# Reaching a target mean nearest-neighbour distance in W2Mo5 (C2/m) by adjusting the strain along [001] under uniaxial stress

The question is at which strain along [001] under uniaxial stress the mean nearest-neighbour distance of W2Mo5 (C2/m) reaches 2.7110 Å, within 0.0020 Å. Calculations with WC in SIESTA are used to answer it. Runs can be carried out at -1.5, -1, -0.5 and 0 %, and at no other setting.

A first run at -1.5 % gives 2.6917 Å.
So far the value is too low. The relevant fact is that stretching a crystal usually moves its atoms apart. Accordingly, -1 % is tried next. Its result is 2.7017 Å.
A linear estimate based on the two most recent runs gives about -0.54 %. The nearest setting available is -0.5 %, and the result there is 2.7119 Å.
The result lies within the tolerance. The setting -0.5 % gives 2.7119 Å, which meets the target of 2.7110 Å. In all, three runs were needed.